## Finding the right strain along [001] under uniaxial stress for a chosen density in BaLaCd4 (F-43m)

For BaLaCd4 (F-43m), the aim is a density of 7.479 g/cm³, within 0.005 g/cm³. The question is what strain along [001] under uniaxial stress gets there, and PBEsol calculations in VASP answer it. Here the choice is restricted: a run can be set up at -1.5, -0.75, 0, +0.75 and +1.5 %, but nowhere else.

At 0 %, the starting point, the result is 7.529 g/cm³. It is well established that stretching a crystal usually lowers its density. Given that the current value is too high, +1.5 % is the natural next choice, and it yields 7.478 g/cm³. This lands close enough to the target of 7.479 g/cm³, and the search stops there.